The question was which of these 12 crystals that contain selenium has a heat capacity at 300 K of 23.3 J/(K·mol of atoms), give or take 0.1 J/(K·mol of atoms). I ran the candidates one by one with r2SCAN in VASP. Each candidate's mean atomic mass was already available:

| candidate | structure | mean atomic mass (u) |
|---|---|---|
| Cu3PSe4 | P-43m | 67.2 |
| Cu2HgSiSe4 | I-42m | 84.0 |
| IrSbSe | P2_13 | 131.0 |
| Cu3AsSe4 | P-43m | 72.7 |
| HfSe | WC type | 128.7 |
| Be2TeSe | I-42d | 56.1 |
| Mg4TeSe3 | P-43m | 57.7 |
| ZrSe | WC type | 85.1 |
| VSe | WC type | 65.0 |
| Ba5Se4S | Immm | 103.5 |
| SiSe2 | I-42d | 62.0 |
| InSe | Pnnm | 96.9 |

I chose by mean atomic mass. In earlier results for crystals that contain selenium, crystals with a higher mean atomic mass mostly have a higher heat capacity at 300 K.

Cu3PSe4 came first, with a result of 24.1 J/(K·mol of atoms).

That is too high, so I picked a crystal with a lower mean atomic mass: Be2TeSe, at 56.1 u. It gave 20.5 J/(K·mol of atoms).

A straight line through the last two results puts the target at a mean atomic mass of about 64.7 u. Of those left, VSe comes nearest, at 65.0 u. It gave 23.7 J/(K·mol of atoms).

The last two results, on a straight line, call for a mean atomic mass near 63.9 u. Among the remaining crystals, SiSe2 is closest with 62.0 u. Its result was 22.2 J/(K·mol of atoms).

The search came up empty after four runs. For a target of 23.3 J/(K·mol of atoms), the results and the search rule say the mean atomic mass should lie between 62.0 u and 65.0 u. No untried candidate does. VSe was the closest, at 23.7 J/(K·mol of atoms).